# Search among crystals that contain aluminium for a target basal-plane phonon-limited electron mobility at 300 K

Candidates are taken from 10 crystals that contain aluminium and calculated one by one with VASP at the r2SCAN level, until one has a basal-plane phonon-limited electron mobility at 300 K within 200 cm²/(V s) of 2312 cm²/(V s). Mobilities combine HSE06 bands (VASP) with GGA electron–phonon couplings (Quantum ESPRESSO). The table lists the effective electron mass of every candidate, taken from earlier calculations.

| candidate | electron mass (mₑ) |
|---|---|
| Sc2AlInN4 (P3m1) | 0.273 |
| AlGa2Sb3 (I-4m2) | 0.053 |
| AlB2SbP2 (P3m1) | 0.362 |
| Al2CO (P-4m2) | 0.284 |
| Al2BAs3 (P3m1) | 0.122 |
| AlGaTlP3 (P3m1) | 0.103 |
| AlGaInP3 (P3m1) | 0.144 |
| AlGa2As3 (P3m1) | 0.076 |
| CaAl2C2 (P-3m1) | 0.391 |
| AlGeP (P3m1) | 0.352 |

For crystals that contain aluminium, earlier results indicate that the basal-plane phonon-limited electron mobility at 300 K is mostly lower where the effective electron mass is larger. Candidates are selected accordingly.

The first candidate is Al2CO. Its basal-plane phonon-limited electron mobility at 300 K is 318 cm²/(V s). Since the value is below the target, Sc2AlInN4 is chosen for its smaller effective electron mass (0.273 mₑ). Result: 539 cm²/(V s). The value is too low. AlGaInP3, whose effective electron mass is smaller at 0.144 mₑ, is calculated next and gives 831 cm²/(V s). The result falls short of the target. The next choice, AlGaTlP3, has a smaller effective electron mass of 0.103 mₑ and gives 2284 cm²/(V s). The crystal sought has been found, after four runs.